We search 13 single layers for one with an electron affinity of 4.294 eV within 0.100 eV, calculating electron affinity with HSE06 in VASP for one candidate at a time. The calculations used structures relaxed at the PBEsol level.

For each candidate, the band gap is available from earlier calculations and is given in the table below.

| candidate | band gap (eV) |
|---|---|
| VCl3 | 2.83 |
| LaCl3 | 6.66 |
| Bi6Te6Se2S | 1.46 |
| KF | 6.62 |
| RbF | 6.19 |
| CsF | 5.65 |
| CdNi2Cl6 | 4.31 |
| InCl3 | 5.49 |
| Pb2SO | 2.01 |
| GeSnO2 | 3.42 |
| LiBiCl4 | 3.86 |
| AlPS4 | 3.23 |
| CuTe2Cl | 1.89 |

Earlier results for single layers show that a larger band gap mostly accompanies a smaller electron affinity. This trend guides the choice of candidates.

Initial candidate: InCl3, with 3.639 eV.

The last value lies below the target. Moving to a smaller band gap, CdNi2Cl6 (4.31 eV) is calculated, and 3.893 eV is obtained.

Assuming a straight line through the last two results, the target lies at a band gap of about 2.45 eV. VCl3 (2.83 eV) is closest and yields 5.047 eV.

A linear estimate in band gap gives about 3.80 eV. The best match left is LiBiCl4 (3.86 eV), with 4.234 eV.

This crystal meets the criterion. The search ends after four runs.